Si4GeC5 (I-4): setting the minimum direct gap by strain along [110] under uniaxial stress

Target: a minimum direct gap of 1.711 eV for Si4GeC5 (I-4), within 0.020 eV. The setting varied is strain along [110] under uniaxial stress, and each run uses PBEsol in GPAW. Calculations are restricted to -3, -2, -1 and 0 %, with no values in between.

The first run, at 0 %, gives 1.966 eV. An extreme setting was tried first and gave too high a value. The remaining options all lie on one side, so -1 % comes next: 1.840 eV.

By a linear estimate the target lies at about -2.0 %. The nearest setting is -2 %, and it returns 1.712 eV. This is within the tolerance, so the search ends.